## Crystals of two elements with a prescribed maximum zone-centre phonon frequency without LO shift

Which of 11 crystals of two elements reaches a maximum zone-centre phonon frequency without LO shift of 277.74 cm⁻¹, within 20.00 cm⁻¹? Each candidate is calculated in turn with PBEsol in VASP.

The mean atomic mass of each candidate is already known and is listed below.

| candidate | structure | mean atomic mass (u) |
|---|---|---|
| MgZn | CsCl type | 45 |
| CuIr | WC type | 128 |
| MgH2 | Pnma | 9 |
| Mg3As2 | P-3m1 | 45 |
| CsO | Immm | 74 |
| AlFe3 | Fm-3m | 49 |
| CaTe | NiAs type | 84 |
| TiAl3 | Cmmm | 32 |
| CdSe2 | Pa-3 | 90 |
| SrAs | P-62m | 81 |
| AlHg3 | I4/mmm | 157 |

For crystals of two elements, earlier results show that a higher mean atomic mass mostly goes with a lower maximum zone-centre phonon frequency without LO shift, and this guides the choice. The search starts with AlHg3, which gives 116.64 cm⁻¹. This result is too low, so a crystal with a lower mean atomic mass is taken next: CdSe2, with a mean atomic mass of 90 u. It gives 263.86 cm⁻¹. This crystal matches the target, and the search ends here.